We look for the share of P replaced by As that gives In4SbP3 (P-43m) a volume per atom of 29.09 Å³, within 0.10 Å³, using PBEsol calculations in VASP 6.6.1. The available runs cover 0, 33.3, 66.7 and 100 % and nothing in between.

Starting from 100 %, the calculation gives 29.82 Å³. The search began at one boundary of the settings, where the value proved too high. Moving to the only side left, it tries 33.3 % and finds 28.29 Å³. A linear estimate from the last two results points to about 68 %. We run the nearest available setting, 66.7 %, and get 29.05 Å³. With the target reached within the tolerance, no further runs are needed. In total the search took three runs.